**Matching a wanted refractive index within crystals of three elements**

We search 14 crystals of three elements for a refractive index of 2.5, within 0.1, running PBE in Quantum ESPRESSO on a single candidate at each step.

From earlier calculations, the minimum direct gap of every candidate is already known:

```
candidate         structure  minimum direct gap (eV)
Na3SI                   R3m                     2.48
CsSrF3     cubic perovskite                     6.29
PbBrCl               P4/nmm                     2.88
HfSi3O8                C2/m                     3.50
CaCO3                  Ama2                     4.92
Ca2PI                  R-3m                     1.95
CdZnS2               Pmn2_1                     1.38
Cs2PbF6               Fm-3m                     3.81
ScAl5N6                  R3                     3.82
CsNaTe               P4/nmm                     2.05
TiPtSi         half-Heusler                     1.74
Mg3ZnO4               Pm-3m                     3.20
ScBO3                  R-3c                     4.17
NaNbO3                  R3m                     3.42
```

Earlier results for crystals of three elements show that those with a larger minimum direct gap mostly have a lower refractive index. This guides the choice of the next candidate. The search begins with Na3SI. Its refractive index comes out at 1.8. The result lies below the target. We move to a smaller minimum direct gap and take CdZnS2 (1.38 eV), which yields 2.5. With this result, the crystal matches the target, and the search finishes.